At which biaxial strain in the (001) plane does the mean nearest-neighbour distance of Cd2TeSe (P-4m2) come to 2.6860 Å, within 0.0007 Å? This was determined from PBEsol calculations in VASP. Within this study, runs can be made at -2.4, -1.6, -0.8 and 0 % and at no other setting.

The first run, at 0 %, gives 2.6951 Å. At this stage the result was too high. It is known that stretching a crystal usually moves its atoms apart, so -0.8 % was chosen next, giving 2.6903 Å. The linear estimate from the last two runs is about -1.52 %. Choosing the nearest setting, -1.6 %, gives 2.6857 Å. Since this result is within the tolerance, no further runs were needed. In total, the search took three runs.